# Searching crystals of space group Pmm2 that contain oxygen for a set effective electron mass

We searched 12 crystals of space group Pmm2 that contain oxygen for an effective electron mass of 0.793 mₑ within 0.020 mₑ, running PBE in VASP 6.6.1 on one candidate at a time.

Each candidate's minimum direct gap, taken from earlier calculations, is given in the table.

```
candidate    minimum direct gap (eV)
BaSrHfPbO6                     1.545
Ca2ScTaO6                      3.064
Mg3Zn2Cd3O8                    0.927
Ba2HfTiO6                      2.789
LiHf2AlO6                      2.736
Hf3SnO8                        2.693
Ta3NbO10                       2.473
LiAgGeO3                       1.089
SrCaTi2O6                      2.393
Zr2SO3                         1.994
TaPb2BiO6                      1.896
CsYSO                          1.465
```

In earlier results for crystals of space group Pmm2 that contain oxygen, the effective electron mass was mostly larger when the minimum direct gap was larger. The candidates were chosen with this in mind. The effective electron mass of Hf3SnO8, the first candidate, was 0.453 mₑ. To bring the value up, we picked Ca2ScTaO6, with a larger minimum direct gap of 3.064 eV, and obtained 0.922 mₑ. The linear estimate pointed to a minimum direct gap of about 2.962 eV. Among the remaining candidates, Ba2HfTiO6 was nearest with 2.789 eV, and it gave 0.833 mₑ. From a straight line through the two latest results, the target lay near a minimum direct gap of 2.665 eV. We took LiHf2AlO6, at 2.736 eV, and obtained 0.494 mₑ. The search ended without a match. Going by the results so far and the rule that guided the search, the wanted crystal should have had a minimum direct gap between 2.736 eV and 2.789 eV, but none of the untried candidates fell in that range. The closest result was that of Ba2HfTiO6, at 0.833 mₑ.